# Search for the biaxial strain in the (001) plane that gives CaMgSi (Pnma) a target volume per atom

At which biaxial strain in the (001) plane does CaMgSi (Pnma) have a volume per atom of 22.077 Å³? A deviation of up to 0.030 Å³ is accepted. The search uses PBEsol calculations run in VASP. Calculations can be performed at -2.25, -1.5, -0.75 and 0 % and at no other setting.

At 0 %, the first run gives 22.324 Å³. The last result was too high. It follows from physics that stretching a crystal usually gives it more volume. The search accordingly proceeds to -0.75 %. The run gives 22.097 Å³. This matches the target of 22.077 Å³ closely enough. The search ends.